At what biaxial strain in the (001) plane does the density of TiNb2Re (P2/m) reach 10.874 g/cm³, within 0.020 g/cm³? Calculations with PBEsol in the unnamed code answer this. Only -2.4, -1.2, 0, +1.2 and +2.4 % are open to calculation.

The first setting tried is +2.4 %. It yields 10.494 g/cm³. The value so far is too low. Since stretching a crystal usually lowers its density, the next setting is +1.2 %. It gives 10.632 g/cm³.

A straight line through the last two results points to -0.9 %. The nearest setting we can use is -1.2 %. It gives 10.883 g/cm³. That is within the tolerance, so no further run is needed. Total: three runs.

Here are all the runs, in the order they were done.

| strain (%) | density (g/cm³) |
|---|---|
| 2.4 | 10.494 |
| 1.2 | 10.632 |
| -1.2 | 10.883 |